The aim is to find the biaxial strain in the (001) plane at which Cu4Pd (P4_2/m) has a strain normal to the plane of 3.293 %, to within 0.400 %. The runs use MEAM in LAMMPS. Keep in mind that runs are restricted to -2.4, -1.2, +1.2 and +2.4 %.

At +1.2 %, the result is -1.848 %.

We are too low at the moment. Since a crystal that is stretched in a plane usually gets thinner across it, -1.2 % is the sensible next step. It comes out at 1.754 %.

The linear estimate from the last two runs is about -2.2 %. The closest available setting is -2.4 %, and it gives 3.551 %.

That matches 3.293 % within the tolerance, so no more runs are needed.